### Searching over the biaxial strain in the (001) plane for a wanted volume per atom of GaIn3Te4 (I422)

At which biaxial strain in the (001) plane does the volume per atom of GaIn3Te4 (I422) reach 28.651 Å³? We allow a tolerance of 0.050 Å³ and find the answer with LDA calculations in Quantum ESPRESSO 7.5. Only the following settings are open to us for calculations: 0, +0.75, +1.5 and +2.25 %. Any answer must come from one of these.

We begin at 0 %. This first run gives 28.305 Å³. The value so far is too low. We know that stretching a crystal usually gives it more volume, so the next setting should lie on the side this points to. We try +0.75 %, which gives 28.660 Å³. This is close enough to the target of 28.651 Å³, so the search ends after two runs.